**Nb (bcc): pressure required for a target volume per atom**

The task is to find the pressure that brings the volume per atom of Nb (bcc) to 17.9 Å³, within 0.1 Å³, with GFN1-xTB calculations in tblite 0.8.0. No settings other than 0, 4, 8 and 16 GPa were accessible to the calculations.

A first calculation at 0 GPa gives 19.1 Å³.

It is known that pressure lowers the volume per atom. As the current value is too high, the next run uses 4 GPa and gives 18.4 Å³.

Drawn through the last two runs, a straight line meets the target at about 6.9 GPa. The next run is at 8 GPa, the nearest setting, and gives 17.9 Å³.

The result meets the target of 17.9 Å³ within the tolerance, so the search stops here.

The runs described above are listed below in the order in which they were made.

| pressure (GPa) | volume per atom (Å³) |
|---|---|
| 0 | 19.1 |
| 4 | 18.4 |
| 8 | 17.9 |